Which pressure gives ZrTiS4 (P-3m1) the right maximum zone-centre phonon frequency without LO shift

Here we're looking for the pressure that gives ZrTiS4 (P-3m1) a maximum zone-centre phonon frequency without LO shift of 349.86 cm⁻¹, within 0.50 cm⁻¹. The calculations are done with MACE-MPA-0+D3(BJ) in MACE. The runs are limited to 0, 0.5, 1, 1.5 and 2 GPa, with nothing in between.

At 0 GPa, the result is 343.70 cm⁻¹. Here the first run already used the outermost setting and landed too low. With only one side left to try, we take 1 GPa, and the result is 347.77 cm⁻¹. A linear estimate based on the last two runs says about 1.51 GPa. The nearest setting we have is 1.5 GPa, giving 350.12 cm⁻¹. This result meets the target within the tolerance, and with three runs made, we're finished.